The goal: among 13 crystals of space group R-3m that contain ruthenium, find a density of states near the Fermi level of 0.755 states/eV per atom. Within 0.040 states/eV per atom is fine. The density of states near the Fermi level comes from PBE, run in Quantum ESPRESSO, candidate by candidate. Before these runs, the structures had already been relaxed, using PBEsol.

We don't have to calculate the mean atomic mass. It's already known for every candidate:

| candidate | mean atomic mass (u) |
|---|---|
| NiRuW4 | 149 |
| CoRuSi4 | 45 |
| RhRu | 102 |
| IrRu | 147 |
| NiRu | 80 |
| Ta4CoRuMo2 | 134 |
| TiRuSi4 | 44 |
| PtRu3 | 125 |
| CoRu | 80 |
| IrRuSi4 | 68 |
| NiRuSi4 | 45 |
| Cu3Ru2 | 79 |
| Sc4ZnGa2Ru | 61 |

For crystals of space group R-3m that contain ruthenium, a higher mean atomic mass mostly goes with a higher density of states near the Fermi level. That is what earlier results show. So it guides our choice.

Let's begin with PtRu3. We get 1.005 states/eV per atom. Above target. Next is RhRu, whose mean atomic mass is lower, at 102 u. We get 0.986 states/eV per atom. The value is too high, so we move to a lower mean atomic mass. We take NiRu (80 u) and get 1.327 states/eV per atom. The result for NiRu moved away from the target. That goes against the rule of thumb. So the mean atomic mass isn't all that counts. We keep going. Since the value is too high, the next candidate should have a lower mean atomic mass. We chose TiRuSi4, with 44 u, and found 0.377 states/eV per atom. Linear estimate: a mean atomic mass of about 58 u. Closest remaining: Sc4ZnGa2Ru, at 61 u. Value: 0.476 states/eV per atom. Below target. Next is Cu3Ru2, whose mean atomic mass is higher, at 79 u. We get 0.764 states/eV per atom. Good. This is the crystal we wanted.